Target for this search: an elastic constant C44 of 91.0 GPa, within 2.0 GPa, among 16 crystals that contain bismuth. Candidates are calculated in turn with PBEsol in VASP 6.6.1.

Listed here is volume per atom for the candidates, as found in earlier calculations.

\begin{tabular}{lrr}
\hline
candidate & structure & volume per atom (Å³) \\
\hline
NaBeBi & P6\_3/mmc & 24.24 \\
Cs2AgBiBr6 & Fm-3m & 35.01 \\
Ba2Ca2BiSbS & I4mm & 34.66 \\
NaSn2BiO6 & R3 & 13.02 \\
SrCd2Bi2 & P-3m1 & 31.59 \\
BiVO4 & I4\_1/a & 12.60 \\
Rb2AgBiCl6 & Fm-3m & 29.95 \\
Li3BiO4 & I-42m & 11.94 \\
YBi2ClO4 & P4/mmm & 16.32 \\
HfRhBi & half-Heusler & 21.19 \\
Ca2BiI & P3m1 & 38.95 \\
RbMgBi & P4/nmm & 35.08 \\
Li2NbBiO6 & R-3 & 11.22 \\
CaAlBiO & P6\_3mc & 22.16 \\
K2Be2BiAs & P-6m2 & 25.63 \\
KBiO3 & cubic perovskite & 15.01 \\
\hline
\end{tabular}

Guiding the choice is a rule from earlier results for crystals that contain bismuth: as volume per atom rises, elastic constant C44 mostly falls.

Starting with Ba2Ca2BiSbS, the calculation gives 15.4 GPa.

Since the result is too low, Li3BiO4 is chosen next for its smaller volume per atom of 11.94 Å³, and it gives 43.6 GPa.

Too low. Next is Li2NbBiO6, whose volume per atom of 11.22 Å³ is smaller, with a result of 90.2 GPa.

That matches 91.0 GPa closely enough, so the search stops after three runs.